To find a density of states near the Fermi level of 0.154 states/eV per atom, within 0.010 states/eV per atom, among 9 crystals of space group P6/mmm, I ran LDA calculations in Quantum ESPRESSO for one candidate after another. Structural relaxation was carried out separately, with PBEsol, prior to these calculations.

Below, the candidates are listed with their mean atomic mass, known in advance.

```
candidate  mean atomic mass (u)
CoSi2                        38
LaIr3B2                     123
LaHg5                       190
RbC8                         20
TaMo2B6                      49
CsC8                         25
KC8                          15
LiC6                         11
ScB2                         22
```

The choice of the next candidate is guided by earlier results for crystals of space group P6/mmm, in which a higher mean atomic mass mostly coincided with a higher density of states near the Fermi level.

The first candidate is CoSi2, with a calculated density of states near the Fermi level of 0.992 states/eV per atom.

The value is too high. Moving to a lower mean atomic mass, the next candidate was LiC6, with 11 u, and it gave 0.159 states/eV per atom.

The result agrees with 0.154 states/eV per atom, which identifies this crystal as the one sought.